The task: find the strain along [010] under uniaxial stress that gives Al3AsPN (Imm2) a uniaxial stress of -1.7 GPa, within 0.2 GPa. We calculate with LAK in VASP 6.6.1. Only a fixed set of settings is available: -1, -0.5, +0.5 and +1 %.

The search starts at -0.5 %, with a result of -0.8 GPa.

Here more stretching needs more tensile stress. Our result is too high, so -1 % is the sensible next step. It yields -1.7 GPa. This lies within the tolerance of the target, so the search ends.